## How to find the share of Ti replaced by Sc that gives Ti (hcp) a wanted mean nearest-neighbour distance

At which share of Ti replaced by Sc does the mean nearest-neighbour distance of Ti (hcp) reach 2.8913 Å, within 0.0080 Å? We answer this with calculations using r2SCAN in VASP 6.6.1. Runs are available at 0, 12.5, 50, 87.5 and 100 % and at no other settings.

Starting at 0 %, the calculation returns 2.8729 Å.
The value from the first run, made at the end of the range, is too low. The remaining settings all lie on one side, so 12.5 % comes next. It yields 2.8935 Å.
This result is close enough to the target, so the search stops after two runs.
If we interpolate between our runs, the setting that gives exactly 2.8913 Å is about 11.2 %.